This search addresses the biaxial strain in the (0001) plane at which AlGa4P4N (R3m) attains a band gap of 0.22 eV (tolerance 0.02 eV), using VASP 6.6.1 at the r2SCAN+D4 level. The crystal structures had been relaxed beforehand with HSE06. The search was confined to the discrete settings -4.5, -3, -1.5 and 0 %.

An initial run at 0 % yields 0.57 eV. The value from the first run at an extreme setting was found to be too high, which left settings on one side only. −1.5 % was taken next and gave 0.48 eV. Linear estimation based on the last two runs gives a setting of about −5.8 %. The run at −4.5 %, the closest available, results in 0.21 eV. The result falls within the tolerance, and the search was terminated at this point.